This section concerns the pressure needed for the volume per atom of Cs2Se (P6_3/mmc) to reach 38.64 Å³, within a tolerance of 0.30 Å³. I ran PBE calculations in VASP 6.6.1 at successive settings. Calculations can be carried out only at the following settings: 0, 0.5, 1 and 2 GPa.

The initial calculation at 0.5 GPa resulted in 42.13 Å³. It is known that pressure lowers the volume per atom. As my value so far was too high, I moved to 2 GPa, where the calculation gave 38.74 Å³. With 38.74 Å³ at 2 GPa, the target of 38.64 Å³ is met after two runs in total.